Candidates come from a set of 10 crystals with the rock-salt structure, and HSEsol calculations in VASP give the band gap of each in turn until one reaches 1.988 eV, within 0.300 eV. Before these calculations, we relax all crystal structures with PBEsol.

The table below lists the known mean atomic mass for every candidate.

```
candidate,mean atomic mass (u)
SrTe,108
LiCl,21
CsCl,84
RbCl,60
SrSe,83
MgO,20
HgTe,164
NaCl,29
LaBi,174
KCl,37
```

The search draws on earlier results for crystals with the rock-salt structure, which show that a higher mean atomic mass mostly comes with a smaller band gap. The search begins with MgO. Its band gap comes out at 6.406 eV. Since the value is too high, the next choice is SrTe, with a higher mean atomic mass of 108 u. The calculation returns 2.301 eV. This is too high, so the next candidate has a higher mean atomic mass: HgTe, at 164 u. It gives 0.000 eV. The search closes without a result after three runs. To reach 1.988 eV, the crystal needs mean atomic mass between 108 u and 164 u, according to the results so far and the search rule. The untried candidates all fall outside that range. Of the computed crystals, SrTe gives the closest value, 2.301 eV.